### Finding a crystal with a chosen formation energy among crystals that contain titanium

Among 15 crystals that contain titanium, we want one whose formation energy comes to -0.98 eV/atom, within 0.10 eV/atom. The calculations use PBE in CP2K 2026.2, one candidate at a time.

Here is the volume per atom for each candidate, as found in earlier calculations:

| candidate | structure | volume per atom (Å³) |
|---|---|---|
| Ti2NbCN2 | P3m1 | 10.182 |
| Ti4TaNb2Al9 | Pmmm | 16.363 |
| LaTiNO2 | I2_12_12_1 | 12.545 |
| TiAl3CuPt | Amm2 | 14.810 |
| ZrTiNbN3 | Imm2 | 10.973 |
| Ti4CN3 | Pm-3m | 9.703 |
| Ti2ZnN2 | P4mm | 15.257 |
| TiAlCo | P3m1 | 14.386 |
| CaTiN2 | P-6m2 | 14.019 |
| TiSnSe4 | Imma | 26.185 |
| TiAl2Co2W | Imm2 | 13.357 |
| Hf2TiO6 | Immm | 10.299 |
| Ti2TaNbSi8 | Amm2 | 14.747 |
| Sr2ZrTiO6 | Pmm2 | 13.732 |
| TiTa2MoSi8 | Pmm2 | 14.747 |

To choose well, we use what earlier results show for crystals that contain titanium, namely that a larger volume per atom mostly comes with a higher formation energy. We begin with TiAlCo, and the result is -0.10 eV/atom. That is too high, so next we try a crystal with a smaller volume per atom: ZrTiNbN3, whose volume per atom is 10.973 Å³. It gives -1.52 eV/atom. A straight line through the last two results puts the target at a volume per atom of about 12.271 Å³. Of the crystals left, LaTiNO2 comes nearest, with 12.545 Å³, and it gives -2.69 eV/atom. Here the rule of thumb fails, since LaTiNO2 gives a value further from the target. The volume per atom is not all that matters, so we keep searching. Since the result is too low, the next candidate should have a larger volume per atom. We take CaTiN2 (14.019 Å³) and get -0.92 eV/atom. That is the crystal we wanted. The search ends here.